To identify the pressure giving a mean nearest-neighbour distance of 2.3525 Å (tolerance 0.0030 Å) for Si6GeSn (P-42m), we performed SevenNet-0 calculations in SevenNet 0.13.0 at several settings. Runs are available at 0, 1.5, 3 and 6 GPa and at no other settings.

Starting at 0 GPa, we obtain 2.4043 Å. The value obtained so far is too high. Since pressure usually brings the atoms closer together, the next run was made at 3 GPa, which gives 2.3756 Å. A linear estimate based on the last two points places the target near 5.4 GPa. We therefore ran at 6 GPa, the closest setting available, and obtained 2.3512 Å. This meets the target within the tolerance, and the search is therefore complete.